### Selecting one of the sulfur-doped crystals by its change in volume per atom

Among 10 sulfur-doped crystals, we look for one with a change in volume per atom of −1.348 % ± 0.200 %. Candidates are calculated one by one with r2SCAN in the unnamed code.

Known distances to the site's neighbours from earlier calculations, one per candidate:

```
candidate	crystal structure	defect	mean distance to neighbours (Å)
BaTiO3	Amm2	S-doped, cell of 40 atoms	2.3312
SrTiO3	I4/mcm	S-doped, cell of 40 atoms	2.2959
Zn3Ga2Se6	R3	S-doped, cell of 33 atoms	2.3736
Sc5InN6	P2/m	S-doped, cell of 24 atoms	2.4545
SiGe5N8	I-4	S-doped, cell of 28 atoms	2.2548
Pd3P	Pnma	S-doped, cell of 32 atoms	2.4604
AlP	NiAs type	S-doped, cell of 48 atoms	2.5772
Si2GeN4	Imma	S-doped, cell of 28 atoms	2.2129
ZrTe	WC type	S-doped, cell of 36 atoms	2.7863
Nb2CN	Imm2	S-doped, cell of 32 atoms	2.3864
```

Earlier calculations on sulfur-doped crystals show distances to the site's neighbours and changes in volume per atom mostly moving in opposite directions: a larger distance to the site's neighbours tends to come with a smaller change in volume per atom. The search relies on this.

We begin with S-doped AlP. Its change in volume per atom comes out as 0.098 %. This is too high, so the next candidate has a larger distance to the site's neighbours: S-doped ZrTe, at 2.7863 Å. It gives −1.355 %. This is the crystal the search was looking for. It took two runs.